The goal is a band gap of 2.387 eV for ZnS (zinc blende), with a tolerance of 0.020 eV. We vary the pressure and calculate each case with PBE in FLEUR. These results rest on structures relaxed with PBEsol, which is another method than the one used here. The choice is restricted. Runs are possible at 0, 2.5, 5, 7.5 and 10 GPa, and not at values in between.

A first calculation at 0 GPa gives 2.254 eV. The opening run, at one extreme of the settings, fell short of the target. Because of this, only settings on one side are left. We try 5 GPa next and obtain 2.501 eV. Drawing a straight line through the last two results, we expect the target near 2.7 GPa. We run at 2.5 GPa, the closest setting available, and obtain 2.383 eV. The result lies within the tolerance, so no further runs are needed.

The following table sums up the runs. They are listed in the same order as they were performed.

| pressure (GPa) | band gap (eV) |
|---|---|
| 0 | 2.254 |
| 5 | 2.501 |
| 2.5 | 2.383 |